**Choosing pressure to set the mean nearest-neighbour distance of ThAu2 (P6/mmm)**

At which pressure does the mean nearest-neighbour distance of ThAu2 (P6/mmm) reach 2.898 Å, within 0.002 Å? I answer this with r2SCAN calculations in VASP 6.6.1. I can run calculations only at the following settings: 0, 1.5, 3, 4.5 and 6 GPa.

I start at 0 GPa and obtain 2.923 Å.

So far the result is too high. Because pressure usually brings the atoms closer together, the next run used 1.5 GPa. It gives 2.914 Å.

A straight line through the last two runs reaches the target at about 4.2 GPa. The nearest available setting is 4.5 GPa, which gives 2.898 Å.

This result lies within the tolerance of the target, and I stop after three runs.